# Finding the biaxial strain in the (010) plane at which NbWMo2Se8 (Imm2) reaches a chosen strain normal to the plane

The aim here is to find the biaxial strain in the (010) plane at which the strain normal to the plane of NbWMo2Se8 (Imm2) reaches 0.550 %, within 0.060 %. This is done with calculations using PBE+D3(BJ) in VASP. It should be kept in mind that runs are possible only at -1.5, -0.75, +0.75 and +1.5 %.

The search starts at +1.5 %, where the result is -0.600 %.

Because a crystal that is stretched in a plane usually gets thinner across it, and the value at this point is too low, it makes sense to move to +0.75 %. This run gave -0.288 %.

A linear estimate from the last two runs gives about -1.26 %. The next run is therefore made at -1.5 %, the nearest available setting, and gives 0.591 %.

Since this lies within the tolerance, no further runs are needed.